## Finding a given formation energy within crystals that contain cadmium

This search looks for a formation energy of −1.47 eV/atom, within 0.07 eV/atom, among 16 crystals that contain cadmium, calculating one candidate at a time with optB88-vdW in SIESTA 5.4.2. From earlier calculations, the candidates have the following volumes per atom:

```
candidate            volume per atom (Å³)
Mg2Cd2TeS3 (P3m1)                   26.98
CdSnTe2 (P4mm)                      33.35
Zn2CdGeO4 (Pm)                      13.21
CdPbPF (P4/nmm)                     20.76
La2CdP2Te (P-6m2)                   34.85
CdSiTe2Se (R3m)                     27.39
Zn3CdO4 (Pm-3m)                     10.98
Cd2SeS (R-3m)                       21.97
Mg2Cd3O5 (Imm2)                     14.86
MgZn2CdO4 (Pm)                      13.19
CdS (wurtzite)                      26.02
Cd2SnO4 (Pbam)                      13.31
ZnCdSn2O4 (P4/mmm)                  14.57
CdGe2SnO5 (P3m1)                    14.87
CdS (WC type)                       21.45
Zn2CdGeSn2O8 (C2/m)                 13.35
```

In earlier results for crystals that contain cadmium, those with a larger volume per atom mostly have a higher formation energy. The choice of candidate follows this trend.

1. The first candidate is CdSiTe2Se, with a formation energy of −0.10 eV/atom.
2. A smaller volume per atom should lower the result, so Zn3CdO4 (10.98 Å³) follows and gives −1.60 eV/atom.
3. By a linear estimate from the last two results, the target lies near a volume per atom of 12.40 Å³. The closest candidate left is MgZn2CdO4 (13.19 Å³), which yields −1.99 eV/atom.
4. Against the rule of thumb, MgZn2CdO4 lands further from the target. The volume per atom alone does not decide the outcome, and the search continues. Since the result lies below the target, CdPbPF comes next, with a larger volume per atom of 20.76 Å³. Its value is −0.95 eV/atom.
5. A straight line through the last two results puts the target at a volume per atom of about 16.98 Å³. Of the remaining candidates, CdGe2SnO5 comes nearest, at 14.87 Å³, and gives −1.14 eV/atom.
6. Since the result lies above the target, Zn2CdGeO4 comes next, with a smaller volume per atom of 13.21 Å³. Its value is −1.52 eV/atom.

This crystal is the one sought, and the search ends.